The runs below search for the share of Te replaced by Se that gives CdHgTeS (P3m1) a maximum zone-centre vibration frequency of 344.7 cm⁻¹, allowing 0.8 cm⁻¹ either way. They were done with Stillinger-Weber in LAMMPS 22 Jul 2025. Within this data set, results can only be looked up at 0, 33.3, 66.7 and 100 %.

The search starts at 66.7 %, where the result is 339.4 cm⁻¹.

Too low so far. A second point is needed to find the direction, and the run at 100 % gives 344.3 cm⁻¹.

This is within the tolerance, and the search ends after two runs.